Choice of pressure for a required density in Cs2Zn3SeN2 (P6/mmm)

For Cs2Zn3SeN2 (P6/mmm), which pressure gives a density of 4.33 g/cm³ within 0.03 g/cm³? Calculations with PBE in GPAW 26.7.0 answer this. Results can be obtained only for 0, 1.5, 3 and 4.5 GPa.

The first run is at 0 GPa. It gives 3.83 g/cm³. Current result: too low. From physics, pressure raises the density. So the search moves to 1.5 GPa. Result: 4.11 g/cm³. By a straight line through the last two results, the target lies at about 2.7 GPa. Closest setting: 3 GPa. It gives 4.31 g/cm³. This is within the tolerance. The search ends after three runs.